Which of 12 crystals of space group Cm that contain nitrogen has a band gap of 1.6 eV, within 0.1 eV? We calculated the band gap for one candidate at a time with PBE0 in VASP. The geometries used here come from an earlier relaxation with r2SCAN. Known values of the mean atomic mass for the candidates are as follows.

```
candidate	mean atomic mass (u)
Y2Sc2AlInN6	41
YScC3N6	23
ScAl3N4	23
Al3InN4	31
AlIn5N6	57
GaAl3N4	26
Al3GaPN3	28
YSc2AlN4	33
LuScC3N6	31
Al3BN4	18
Sc3Al2InN6	32
Y3Sc2In3N8	51
```

Earlier results for crystals of space group Cm that contain nitrogen suggest that the band gap is mostly smaller where the mean atomic mass is higher, and the search uses this as a guide.

We began with ScAl3N4, which gives 5.8 eV. The value is too high, so the next candidate, AlIn5N6, has a higher mean atomic mass (57 u). It yields 1.6 eV. So this is the one, and the search is complete after two runs.